I want to know at which biaxial strain in the (001) plane the mean nearest-neighbour distance of Au9HgSn2 (C2) comes to 2.884 Å, within 0.002 Å. To find out, I run PBE calculations in the unnamed plane-wave code. I can only run the calculation at the following settings: 0, +1, +2 and +3 %.

My first run is at 0 %. The result is 2.915 Å. At the extreme setting I started from, the result was too high. With just one direction left open, +2 % is next, and it gives 2.892 Å. If I draw a straight line through the last two results, it meets the target near +2.7 %. I run the closest available setting, +3 %, and obtain 2.883 Å. The result is close enough to the target, so I end the search after three runs.